I look among 12 crystals that contain zirconium for one with a density of 6.27 g/cm³, to within 0.20 g/cm³. Each candidate is calculated in turn with WC in GPAW 26.7.0.

The mean atomic mass is already known for every candidate:

```
candidate	structure	mean atomic mass (u)
ZrZn3	Cu3Au type	71.84
ZrSi2O6	C2	27.04
ZrIr2	cubic Laves	158.55
Ba2ZrSnO6	P4/mmm	58.06
ZrTiO4	Pmma	33.85
ZrCo6Si6	P6/mmm	47.18
Ba2ZrTiO6	Fm-3m	50.97
ZrCr2	cubic Laves	65.07
Ba2ZrPbO6	Fm-3m	66.91
Zr2NiAg	P4/mmm	87.25
ZrO2	P4_2/nmc	41.07
BaZrAl2O6	P4/mmm	37.85
```

Among crystals that contain zirconium, a higher mean atomic mass has mostly gone with a higher density in earlier results, so I let the mean atomic mass guide my choice.

1. The first crystal I calculate is Zr2NiAg, with a density of 8.29 g/cm³.
2. Too high, so next a crystal with a lower mean atomic mass: Ba2ZrPbO6, at 66.91 u. It gives 7.38 g/cm³.
3. A straight line through the last two results puts the target at a mean atomic mass of about 42.10 u. Of the candidates left, ZrO2 is nearest (41.07 u), and it gives 6.19 g/cm³.

This crystal meets the target of 6.27 g/cm³, and the search is over.